# Locating the biaxial strain in the (001) plane at which NiIrSi2 (Pmn2_1) attains a target density

Calculations with PBE, performed in GPAW, are used to determine the biaxial strain in the (001) plane at which the density of NiIrSi2 (Pmn2_1) equals 9.401 g/cm³ to within 0.030 g/cm³. Calculations are available only at the following settings: -3, -1.5, 0, +1.5 and +3 %.

The search begins at +3 %, where the result is 9.114 g/cm³.

The result up to this point is too low. Given that stretching a crystal usually lowers its density, the setting 0 % is examined next. It gives 9.403 g/cm³. This is within the tolerance around the target, and no further runs are needed. The search required two runs in total.